The volume per atom of W5MoN6 (P-6m2) as a function of biaxial strain in the (0001) plane

The search concerns W5MoN6 (P-6m2) and asks which biaxial strain in the (0001) plane brings its volume per atom to 10.456 Å³, within 0.010 Å³. The answer is obtained from PBE calculations in VASP 6.6.1. Calculations are available only at 0, +0.5, +1 and +1.5 %.

At 0 %, the starting point, the calculation gives 10.357 Å³.
Stretching a crystal usually gives it more volume, as is known. As the value so far is too low, the search continues with +1 %, which produces 10.494 Å³.
A straight line through the last two runs reaches the target at about +0.72 %. The nearest available setting lies at +0.5 %, where the result is 10.425 Å³.
The target of 10.456 Å³ lies between the results for +0.5 % and +1 %, which are neighbouring settings, but neither result is within the tolerance. The closer of the two is +0.5 %, with 10.425 Å³. Linear interpolation between the two results reaches the target at about +0.72 %.